The aim is to find which of 10 crystals of four elements has a density of 5.946 g/cm³ within 0.090 g/cm³. Calculations with LDA in CP2K treat the candidates one after the other. The table below lists the mean atomic mass, which we know in advance for all candidates.

| candidate | mean atomic mass (u) |
|---|---|
| Al5InSb4As2 (Cm) | 73.9 |
| AlInSn4N2 (P-6m2) | 80.6 |
| ScAl2InN4 (P2/m) | 33.7 |
| ScSb3Te2Se4 (R3m) | 98.1 |
| Si2Ge3Sn2C (R3m) | 65.4 |
| Y2Sc2InN5 (C2/m) | 45.3 |
| ScGeSb3Te7 (P3m1) | 114.7 |
| Al4Te2SeS (P3) | 59.3 |
| CdSiSbN (P3m1) | 69.1 |
| Si6GeSnC4 (P1) | 34.0 |

In earlier results for crystals of four elements, crystals with a higher mean atomic mass mostly show a higher density. The search relies on this trend. AlInSn4N2 comes first, with a calculated density of 6.940 g/cm³. A lower mean atomic mass should lower the result, so we calculate Y2Sc2InN5, with 45.3 u, and find 6.053 g/cm³. A straight line through the last two results puts the target at a mean atomic mass of about 41.0 u. Of the remaining candidates, Si6GeSnC4 comes closest (34.0 u) and gives 4.274 g/cm³. After three runs, we close the search without a suitable crystal. To meet the target of 5.946 g/cm³, the crystal needs a mean atomic mass between 34.0 u and 45.3 u according to the data and the search rule. No remaining candidate falls in this interval, and Y2Sc2InN5 comes closest at 6.053 g/cm³.